Searching crystals that contain chlorine for one with the wanted bulk modulus

Among 14 crystals that contain chlorine, the aim was to find one whose bulk modulus is 50 GPa, give or take 2 GPa. Each candidate was calculated in turn with LDA, using VASP.

Earlier calculations already give us the volume per atom for every candidate, listed here:

```
candidate	structure	volume per atom (Å³)
CsPbBrCl2	P4/mmm	35.474
RbAg3Cl4	Pm-3m	22.142
CaClF	P4/nmm	15.863
Cs2ICl	R-3m	44.555
Sr2NCl	R-3m	21.598
CsCl	CsCl type	31.406
Os2P2NCl	Pc	13.643
CsPbBr2Cl	P4/mmm	37.101
BeCl2	CdI2 type	16.461
SrClF	P4/nmm	18.395
Tl2TeCl6	Fm-3m	25.698
CuSbCl4	P2/m	22.322
Ba4I5Cl3	Pm	34.769
CaCl2	fluorite	23.178
```

Past results for crystals that contain chlorine show the volume per atom and bulk modulus moving in opposite directions for the most part, with a larger volume per atom generally meaning a lower bulk modulus. That shaped the order of the search.

The first candidate was Os2P2NCl, with a bulk modulus of 217 GPa.

With the result too high, I turned to Cs2ICl, which has a larger volume per atom (44.555 Å³), and obtained 16 GPa.

Fitting a straight line to the last two results gives a volume per atom of 39.326 Å³ or so for the target. Among the rest, CsPbBr2Cl is closest at 37.101 Å³, and its value came to 27 GPa.

Going by a straight line through the last two results, the target should lie at a volume per atom near 21.515 Å³. I chose Sr2NCl (21.598 Å³), the closest of those not yet tried, and got 61 GPa.

A linear estimate based on the last two runs points to a volume per atom of about 26.614 Å³, so I took Tl2TeCl6, whose volume per atom of 25.698 Å³ is the nearest remaining. It gave 28 GPa.

A straight line through the last two results puts the target at a volume per atom of about 22.965 Å³. Of those left, CaCl2 comes nearest with 23.178 Å³, and it gave 50 GPa.

So this is the crystal in question, and the search ended after six runs.